Screening of crystals of space group Pmm2 for a target effective electron mass

Which of 12 crystals of space group Pmm2 has an effective electron mass of 0.222 mₑ, within 0.010 mₑ? The effective electron mass is calculated with PBEsol in VASP, one candidate at a time.

In the following table, the band gap known from earlier calculations is shown for each candidate.

```
candidate,band gap (eV)
Mg2ScTaO6,2.52
CaZnSO,1.82
Zr2GeSnO8,0.96
SrCaPI,0.67
Al2Ga4AsP5,1.33
Ba2SrHf3O9,3.57
Sc6AlInN8,0.31
Mg2ZnCdHg2Te6,0.62
ZrGe2SnO8,0.92
SrMgZrHfO6,2.84
NaScHf2O6,2.98
ZrHfSeO3,0.93
```

Earlier results for crystals of space group Pmm2 show that a larger band gap mostly goes with a larger effective electron mass. This is used to guide the choice of candidates. A first calculation is made for NaScHf2O6, giving 0.794 mₑ. Too high a value calls for a smaller band gap, and Sc6AlInN8, with 0.31 eV, is calculated next, yielding 0.227 mₑ. The crystal looked for is thus identified, its result matching the target of 0.222 mₑ.